For KNa2Sb (Heusler), the pressure that gives a band gap of 1.446 eV, within 0.030 eV, is sought with PBEsol calculations in FLEUR. Only the settings 0, 1.5, 3 and 6 GPa are available for runs.

The search starts at 0 GPa and gets 0.774 eV. The first run used the extreme setting and gave a value that is too low, so only settings on one side remain. The next is 3 GPa, which gives 1.277 eV. The last step went the right way but not far enough. At 6 GPa, further on, the result is 1.438 eV. That meets the target of 1.446 eV within tolerance. The search stops here, after three runs.